Among 11 crystals that contain tellurium, one with a volume per atom of 33.14 Å³, within 0.20 Å³, is to be found. Candidates are calculated one by one with bond-order in LAMMPS 22 Jul 2025. For each candidate, the mean atomic mass is known in advance. It is listed here.

\begin{tabular}{lrr}
\hline
candidate & structure & mean atomic mass (u) \\
\hline
ZnCd7Te8 & P3m1 & 117.1 \\
Cd4Te3Se & Cm & 113.9 \\
ZnTe & P6\_3mc & 96.5 \\
Cd4TeSe3 & P6\_3mc & 101.8 \\
ZnTe & zinc blende & 96.5 \\
Zn2CdTe3 & I-4m2 & 104.3 \\
Cd2TeSe & R3m & 107.8 \\
Cd3TeSe2 & P6\_3mc & 103.8 \\
Cd6TeSe5 & Cm & 99.7 \\
Cd2TeSe & C222 & 107.8 \\
Cd5Te4Se & I-4 & 115.1 \\
\hline
\end{tabular}

For crystals that contain tellurium, earlier results suggest that the volume per atom tends to be larger when the mean atomic mass is higher. We let this guide the search.

A calculation for Cd5Te4Se comes first and yields 32.66 Å³.

This is too low, so we turn to a crystal with a higher mean atomic mass: ZnCd7Te8, with 117.1 u. It gives 33.17 Å³.

Since this crystal meets the target, the search is finished after two runs.